The question considered here is at which biaxial strain in the (001) plane the band gap of Ba2Bi2O5 (P2_1/c) reaches 2.23 eV, to within 0.01 eV. It is answered by calculations with r2SCAN in GPAW 26.7.0. It should be understood that results can be obtained solely at -2.4, -1.2, 0, +1.2 and +2.4 %.

A first calculation at 0 % yields 2.29 eV. Being too high, this value calls for a second run, since the direction of change cannot be inferred from one result. At −2.4 % the value is 2.46 eV. A straight line through the last two runs reaches the target at about +0.8 %. The nearest available setting is +1.2 %, which gives 2.23 eV. The result is thus close enough to the target, and the search is complete after three runs.